The question is which of 14 crystals of space group P4/mmm that contain molybdenum has a Debye temperature of 359.76 K, within 10.00 K. The Debye temperature is calculated with MACE-MPA-0 in MACE, one candidate at a time. The table gives the known mean atomic mass of each candidate.

| candidate | mean atomic mass (u) |
|---|---|
| Co2AgMo | 80.4 |
| CoRuMo2 | 88.0 |
| Ti2CoMo | 62.7 |
| CuMo | 79.7 |
| Re2MoO9 | 51.0 |
| TaCo6Mo | 78.8 |
| FePt2Mo | 135.5 |
| Al2RhMo | 63.2 |
| Fe2Mo2N | 63.5 |
| TaW2Mo | 161.1 |
| VMoC2 | 42.7 |
| NbVMo2 | 83.9 |
| CrMoC2 | 43.0 |
| NbCu6Mo | 71.3 |

For crystals of space group P4/mmm that contain molybdenum, earlier results show a lower Debye temperature mostly in those with a higher mean atomic mass. The search follows this. Al2RhMo comes first. The calculation gives 441.21 K. That is too high, so the next candidate has a higher mean atomic mass: NbVMo2, at 83.9 u. It gives 359.45 K. So this crystal is the one that was wanted, and no further candidates need to be checked.